## Caesium-doped crystals that contain oxygen: screening by gap between filled and empty levels

This entry searches 8 caesium-doped crystals that contain oxygen for a gap between filled and empty levels of 4.451 eV within 0.200 eV. Each candidate is calculated in turn with r2SCAN in VASP. The following values of change in volume per atom come from earlier calculations on the candidates.

| candidate | crystal structure | defect | change in volume (%) |
|---|---|---|---|
| Ba5Ta4O15 | P-3m1 | Cs-doped, cell of 24 atoms | 1.0 |
| KReO4 | I4_1/a | Cs-doped, cell of 24 atoms | 7.2 |
| BaWO4 | I4_1/a | Cs-doped, cell of 24 atoms | 4.2 |
| BaY2O4 | spinel | Cs-doped, cell of 56 atoms | 0.9 |
| K3TaO8 | I-42m | Cs-doped, cell of 24 atoms | 4.7 |
| BaCu2O2 | I4_1/amd | Cs-doped, cell of 30 atoms | 2.5 |
| K2Ge2Pb2O7 | P-3 | Cs-doped, cell of 39 atoms | 2.1 |
| K3Nb3B2O12 | P31m | Cs-doped, cell of 40 atoms | 1.0 |

Within caesium-doped crystals that contain oxygen, earlier data link a larger change in volume per atom with a larger gap between filled and empty levels in most cases. This guides the choice, and the rule is not applied beyond caesium-doped crystals that contain oxygen. Cs-doped BaWO4 comes first and gives 0.000 eV. The next candidate, Cs-doped KReO4, has a larger change in volume per atom of 7.2 % and gives 4.433 eV. With this result the crystal meets the target of 4.451 eV, after two runs in all.